The thickness of a film with (0001) faces that gives Rh (hcp) a chosen mean nearest-neighbour distance

Here, PBEsol calculations in VASP 6.6.1 locate the thickness of a film with (0001) faces that gives Rh (hcp) a mean nearest-neighbour distance of 2.5988 Å to within 0.0020 Å. Only the settings 4.4, 8.8, 13.2 and 17.5 Å are available for this search.

At 17.5 Å, the first calculation gives 2.6431 Å. The first result, from a setting at the end of the range, lies above the target. The remaining settings all lie on one side, and the search picks 8.8 Å from them. This run returns 2.6348 Å.

Continuing the same way, the search tries 4.4 Å, which yields 2.5995 Å. With this result inside the tolerance, the search concludes after three runs.